Selecting from crystals of four elements by minimum direct gap

Among 10 crystals of four elements, we look for a minimum direct gap of 1.91 eV, give or take 0.10 eV. The candidates are calculated one after another using G0W0@r2SCAN in VASP 6.6.1. Structural relaxation was done in a separate step with PBEsol, ahead of these calculations.

We already have the mean atomic mass for all candidates, as listed below.

| candidate | mean atomic mass (u) |
|---|---|
| AlGa2Cu3O6 (C2/m) | 38 |
| AlGa2Au3O6 (C2/m) | 71 |
| LaScAl2O6 (P-3m1) | 33 |
| MgCdTeSe (P3m1) | 86 |
| Zr2HfTiO8 (C222) | 45 |
| CdPb3Te2Se2 (R3m) | 143 |
| Ca2Hf2S3O3 (Fmm2) | 58 |
| Li2In2Te3S (C2) | 82 |
| Be2Cd3Se4S (I-4m2) | 70 |
| ZnCdTeSe (P3m1) | 96 |

Earlier results give us a hint for crystals of four elements. Those whose mean atomic mass is higher mostly have a minimum direct gap that is smaller, so we pick candidates with that in mind.

Our first calculation is for CdPb3Te2Se2, and it gives a minimum direct gap of 1.06 eV. Too low. We move to ZnCdTeSe, whose mean atomic mass is lower at 96 u, and get 1.84 eV. ZnCdTeSe meets the target with 1.84 eV, after two runs.